The question is which of 9 crystals of space group P312 has a lattice parameter a of 4.9482 Å. A tolerance of 0.0200 Å is allowed. Each candidate is calculated one at a time with PBE in the unnamed code. Below, each candidate appears with its known mean atomic mass.

| candidate | mean atomic mass (u) |
|---|---|
| TaAl10W | 52.9 |
| Ta6C2N | 124.9 |
| BaNbSbO6 | 49.8 |
| NbAl10W | 45.5 |
| Ag5SnPbO6 | 73.9 |
| SrBiSbO6 | 57.2 |
| Al10WMo | 45.8 |
| Ta6CN2 | 125.1 |
| CrAl10W | 42.1 |

The choice rests on earlier results for crystals of space group P312. There, a higher mean atomic mass mostly comes with a larger lattice parameter a. First candidate: Ta6C2N, with a lattice parameter a of 5.3795 Å. The value is too high. We choose Ag5SnPbO6, whose mean atomic mass is lower, at 73.9 u. It returns 5.9604 Å. This result of Ag5SnPbO6 runs against the guide. So the mean atomic mass is not the only thing that counts. We go on with the search. Since the result exceeds the target, CrAl10W follows, with a lower mean atomic mass of 42.1 u, and yields 4.8732 Å. Draw a straight line through the last two points. It meets the target near a mean atomic mass of 44.3 u. NbAl10W is closest, at 45.5 u, and yields 4.9519 Å. This crystal meets the target of 4.9482 Å. The search stops here.